Finding a crystal with the wanted net spin moment per atom among films with (11-20) faces

Using PBE in GPAW, we go through 8 films with (11-20) faces one at a time, looking for a net spin moment per atom of 1.638 μB within 0.030 μB. From earlier calculations we already know the mean nearest-neighbour distance of each candidate:

```
candidate,crystal structure,film,mean nearest-neighbour distance (Å)
LiCrSeS(11-20),R3m,3.6 Å,2.3492
FeSe(11-20),NiAs type,5.7 Å,2.3589
V3Cr2B10(11-20),–,"8 Å, Cr at the surface",1.8968
MnNiGe(11-20),P6_3/mmc,4.1 Å,2.5172
FePd(11-20),R-3m,9.5 Å,2.5832
NaCr2CuSe4(11-20),–,"8 Å, Cu at the surface",2.4223
Mn2BiSb(11-20),P-6m2,4.2 Å,2.6739
CoCu(11-20),R-3m,3.7 Å,2.3764
```

We can use a trend from earlier results. For films with (11-20) faces, the net spin moment per atom is mostly larger where the mean nearest-neighbour distance is larger. First up is NaCr2CuSe4(11-20), with a net spin moment per atom of 0.750 μB. Below the target, so we choose FePd(11-20), whose mean nearest-neighbour distance of 2.5832 Å is larger, and obtain 1.635 μB. So this is the crystal we wanted, and the search ends here.